This section looks for the pressure at which the volume per atom of SnSiO4 (Pmma) comes to 21.71 Å³ (to within 0.06 Å³). The calculations use PBE in VASP. A run may be requested at 0, 1.5, 3, 4.5 and 6 GPa, but not at any other setting.

We begin at 0 GPa, which gives 22.62 Å³. So far the result is too high. Given that pressure lowers the volume per atom, the setting on the side indicated is 1.5 GPa, and it yields 22.30 Å³. Drawing a straight line through the last two results, we expect the target at about 4.3 GPa. The nearest setting we can use is 4.5 GPa. It gives 21.72 Å³. Since this is close enough to 21.71 Å³, the search ends at this point.